A value of the biaxial strain in the (001) plane is sought for which MnFeNi5Pd (Amm2) has an in-plane stress of -5.44 GPa, within 0.90 GPa. The in-plane stress is calculated with PET-OMat-S using UPET. Only the settings -3, -1.5, +1.5 and +3 % can be used for runs.

At -3 %, a value of -8.25 GPa is obtained.

So far the value is too low. It is known that more stretching needs more tensile stress, and the search is therefore moved to -1.5 %, where -3.72 GPa results. No available setting gives a result within the tolerance. The target of -5.44 GPa lies between the results for -3 % and -1.5 %, which are neighbouring settings, but neither result is close enough. The closest is obtained at -1.5 %, with -3.72 GPa. A straight line between the two results reaches the target at about -2.1 %.